A crystal with the chosen volume per atom among crystals of space group P4/mmm

Goal: a volume per atom of 11.13 Å³, within 0.50 Å³, among 10 crystals of space group P4/mmm. The volume per atom comes from PBEsol calculations in Quantum ESPRESSO, one candidate at a time.

The following table gives the known mean atomic mass for every candidate.

| candidate | mean atomic mass (u) |
|---|---|
| MnCo | 56.94 |
| Fe4Co3Ni | 57.36 |
| Zr2Fe4SnC | 67.07 |
| MnFeNi6 | 57.87 |
| ScSn2BiO6 | 58.73 |
| GeSnSe2 | 87.32 |
| CuIr | 127.88 |
| Zn3CdTe3Se | 96.29 |
| CsTlF2 | 93.82 |
| Na2HF | 16.50 |

For crystals of space group P4/mmm, earlier results suggest that a higher mean atomic mass mostly goes with a larger volume per atom, and the choice of candidates follows this. The first candidate is MnCo, and its volume per atom comes out as 10.10 Å³. Below target. The next choice is ScSn2BiO6, with a higher mean atomic mass of 58.73 u, giving 13.99 Å³. Since the value is too high, a lower mean atomic mass is needed. Fe4Co3Ni has 57.36 u and gives 11.00 Å³. This is the crystal that was looked for, so the search ends here.